**The band gap of BeSiAs2 (I-42d) as a function of thickness of a film with (110) faces**

At which thickness of a film with (110) faces does the band gap of BeSiAs2 (I-42d) come to 1.53 eV, to within 0.04 eV? This question is addressed through r2SCAN calculations carried out in VASP. It should be noted that results can be obtained only at 3.8, 7.5, 11.3 and 15.1 Å.

The initial run was made at 7.5 Å and produced 0.74 eV. The value falls short of the target, but from one run it cannot be told which way to go. A second calculation at 15.1 Å was carried out for this reason and yielded 0.64 eV. The last step went in the wrong direction, so the next run was made on the other side, at 3.8 Å. It gave 1.52 eV. The result is within the tolerance, so no further runs are required.